## Finding a crystal with a given formation energy among crystals that contain vanadium

The question is which of 12 crystals that contain vanadium has a formation energy of -0.784 eV/atom. A tolerance of 0.090 eV/atom is allowed. Each candidate is calculated one at a time with PBEsol in Quantum ESPRESSO. The mean atomic mass is known for all candidates. The table gives it.

| candidate | mean atomic mass (u) |
|---|---|
| V3Sn (P6_3/mmc) | 67.9 |
| TaNb2VC2N2 (Pm) | 58.7 |
| NbVC2 (R-3m) | 42.0 |
| Ta3V3GaGe (R3) | 104.8 |
| Sr2VSbO6 (Fm-3m) | 44.4 |
| TaVSe5 (Pm) | 89.5 |
| NbV2C3 (Immm) | 38.5 |
| Ca2HfVO6 (P4/mmm) | 40.6 |
| VRuSb (half-Heusler) | 91.3 |
| ScV2BrN2 (P-6m2) | 42.5 |
| V5SnN6 (C2/m) | 38.1 |
| HfVSiGe (Cm) | 82.5 |

For crystals that contain vanadium, mean atomic masses and formation energies mostly rise together in earlier results. So a higher mean atomic mass points to a higher formation energy. The choice follows this rule.

The first calculation is for Sr2VSbO6. It yields -2.378 eV/atom. Too low. The next candidate needs a higher mean atomic mass. We take TaVSe5, at 89.5 u. The result is -0.366 eV/atom. Draw a straight line through the last two points. It meets the target near a mean atomic mass of 80.1 u. HfVSiGe is closest, at 82.5 u, and yields -0.337 eV/atom. This result of HfVSiGe runs against the guide. So the mean atomic mass is not the only thing that counts. We go on with the search. Since the result exceeds the target, the next candidate should have a lower mean atomic mass. This is V3Sn (67.9 u), which gives -0.051 eV/atom. V3Sn did not behave as expected. Its value moved away from the target. The mean atomic mass alone does not decide the result. We continue. Since the result is too high, TaNb2VC2N2 is chosen next for its lower mean atomic mass of 58.7 u. The result is -0.777 eV/atom. This matches the target of -0.784 eV/atom. The crystal sought is found after five runs.